Search over share of S replaced by Te for a target density in NbAg3S4 (P-43m)

Objective: a density of 4.31 g/cm³ ± 0.08 g/cm³ for NbAg3S4 (P-43m), reached by adjusting the share of S replaced by Te. Method: PBEsol, run in Quantum ESPRESSO. No settings other than 0, 25, 50 and 75 % can be run.

At 25 %, the first calculation yields 4.94 g/cm³. Too high. With one point the trend is unknown, so 50 % is tried next, giving 5.40 g/cm³. The value moved away from the target, so 0 %, on the opposite side, is run next. Result: 4.34 g/cm³. That meets the target of 4.31 g/cm³ within the set tolerance, so no further runs are needed.